## Search for a maximum zone-centre phonon frequency without LO shift target among crystals of three elements

This section searches 11 crystals of three elements for a maximum zone-centre phonon frequency without LO shift of 226.2 cm⁻¹ within 20.0 cm⁻¹, calculating one candidate after another with PET-OMat-S in UPET. Known bulk modulus of the candidates (earlier calculations):

| candidate | bulk modulus (GPa) |
|---|---|
| MnCoB2 (I-4m2) | 280.4 |
| Ti5MoN6 (C2/m) | 269.0 |
| NiPdSn8 (C222) | 48.5 |
| Ag2AuRu (Pmm2) | 135.8 |
| Al2TeS (R-3m) | 53.5 |
| TiTaN2 (P-6m2) | 299.1 |
| Sc3InN4 (P4/mmm) | 182.3 |
| Al3InN4 (P-43m) | 172.5 |
| CoAgSn2 (P-3m1) | 77.0 |
| Zn4CdS5 (R3m) | 64.9 |
| GaFe6Pt (P4/mmm) | 135.8 |

The choice is guided by earlier results for crystals of three elements, in which a higher bulk modulus was mostly accompanied by a higher maximum zone-centre phonon frequency without LO shift. Run 1: Zn4CdS5, 331.8 cm⁻¹. The result exceeds the target. The next candidate has a lower bulk modulus: NiPdSn8 (48.5 GPa), giving 169.3 cm⁻¹. A linear estimate gives about 54.2 GPa for the bulk modulus required. Among the candidates not yet calculated, Al2TeS is closest at 53.5 GPa. Its result is 264.8 cm⁻¹. For the target of 226.2 cm⁻¹, the results so far and the search rule place the bulk modulus of the wanted crystal between 48.5 GPa and 53.5 GPa. None of the untried candidates falls within these bounds. The nearest value found was 264.8 cm⁻¹, for Al2TeS.